I searched for the biaxial strain in its plane at which the mean nearest-neighbour distance of Nb5S8 (single layer) is 2.475 Å, give or take 0.001 Å, using PBE in GPAW 26.7.0. Runs are possible at 0, +0.8, +1.6 and +3.2 % and at no setting in between.

The run at 0 % came first, with 2.473 Å. With the current value too low, and given that stretching a crystal usually moves its atoms apart, the sensible next step was +0.8 %. It produced 2.479 Å. Neither of the adjacent settings 0 % and +0.8 % gets within the tolerance, although 2.475 Å lies between what they give. The best of them is 0 %, with 2.473 Å. By linear interpolation the target would be reached at about +0.27 %, which is not one of the available settings.